We want to find, among 12 crystals that contain magnesium, a crystal whose minimum optical phonon frequency is 155.9 cm⁻¹, allowing 6.0 cm⁻¹. The minimum optical phonon frequency is calculated for one candidate after another with r2SCAN in the unnamed plane-wave code.

From earlier calculations we already know the volume per atom of every candidate. They are collected here.

| candidate | structure | volume per atom (Å³) |
|---|---|---|
| MgAlGaSe4 | I-4 | 25.623 |
| MgZn2HgTe4 | P-4m2 | 31.503 |
| MgHg4S5 | I-4m2 | 25.316 |
| Mg3ZnGe2O8 | R-3m | 10.098 |
| MgTeH2O5 | C2/c | 11.861 |
| Mg3Zn2S5 | I4/mmm | 17.063 |
| Mg2BrCl3 | P-6m2 | 26.722 |
| CaMg3Se4 | Cm | 28.377 |
| Mg2GaIn3O8 | R-3m | 12.180 |
| Ca2MgO3 | P-3m1 | 12.249 |
| Mg5SeS4 | C2/m | 18.179 |
| MgBe2N2 | P-3m1 | 7.572 |

We are guided by earlier results for crystals that contain magnesium, in which those with a larger volume per atom mostly show a lower minimum optical phonon frequency.

1. The first candidate is MgTeH2O5, and its minimum optical phonon frequency comes out as 55.5 cm⁻¹.
2. Since the value is too low, we pick a candidate with a smaller volume per atom. That is MgBe2N2, at 7.572 Å³, which yields 329.3 cm⁻¹.
3. Treating the last two results as lying on a straight line, we expect the target near a volume per atom of 10.288 Å³. We take Mg3ZnGe2O8, whose volume per atom of 10.098 Å³ is closest, and get 146.4 cm⁻¹.

Let us take stock. The results so far, read together with the guiding rule, place the wanted volume per atom between 7.572 Å³ and 10.098 Å³, with 155.9 cm⁻¹ as the aim. No candidate we have not yet tried falls inside that window, so the search stops here. The nearest we came was 146.4 cm⁻¹, for Mg3ZnGe2O8.